This entry tracks a search for the biaxial strain in the (001) plane that brings the mean nearest-neighbour distance of Al4AsP3 (Amm2) to 2.3866 Å, within 0.0020 Å, using PET-MAD-S 1.6 calculations in UPET. Calculations are available only at the following settings: -1, 0, +1 and +2 %.

The first run, at +2 %, gives 2.3981 Å. The value so far is too high. Since stretching a crystal usually moves its atoms apart, the next setting to try is 0 %, which gives 2.3818 Å. A straight line through the last two runs reaches the target at about +0.6 %. The nearest available setting is +1 %, which gives 2.3899 Å. No setting reaches the target within the tolerance. The target of 2.3866 Å lies between the results for 0 % and +1 %, which are neighbours, but neither is close enough. The nearer one is +1 %, with 2.3899 Å. A straight line between the two results would hit the target at about +0.6 %.